For 14 crystals that contain arsenic, the longitudinal speed of sound is calculated successively with PBEsol in GPAW 26.7.0 until one is found with a value of 3.0 km/s, within 0.1 km/s. Previous calculations have established the volume per atom of each candidate, and these values are summarized in the table.

| candidate | volume per atom (Å³) |
|---|---|
| FeAs2 (Pnnm) | 14.8 |
| K4NiPdAs4 (C2/m) | 26.6 |
| Al3GaSb2As2 (Cmm2) | 25.9 |
| InAs (wurtzite) | 28.1 |
| RuAs2 (Pnnm) | 16.6 |
| In3AsP2 (P3m1) | 26.2 |
| CsSnAs (P6_3mc) | 34.8 |
| Sr2AsBr (R-3m) | 32.1 |
| Cs2AgAsBr6 (Fm-3m) | 31.6 |
| Ga3InAs4 (P-43m) | 24.2 |
| Al4SbAs3 (P-43m) | 24.4 |
| Ga4SbAs3 (Pmm2) | 24.3 |
| NaSn2AsBr2 (P-6m2) | 27.5 |
| Rb2Ca2SbAs (P4mm) | 36.9 |

Among crystals that contain arsenic, previous calculations indicate that a larger volume per atom generally accompanies a lower longitudinal speed of sound. The search is directed accordingly.

The first calculation concerns NaSn2AsBr2 and yields a longitudinal speed of sound of 3.2 km/s. Since the value exceeds the target, the search turns to a crystal with a larger volume per atom, namely InAs (28.1 Å³). The result is 4.0 km/s. For InAs, the result moved away from the target in spite of the rule of thumb. Evidently the volume per atom is not all that matters, and further candidates are considered. Since the value exceeds the target, the search turns to a crystal with a larger volume per atom, namely Sr2AsBr (32.1 Å³). The result is 3.6 km/s. Because this value is above the target, the next calculation concerns CsSnAs, whose volume per atom is larger, at 34.8 Å³. It returns 3.0 km/s. The value lies within the tolerance of the target, and the crystal sought has been identified after four runs.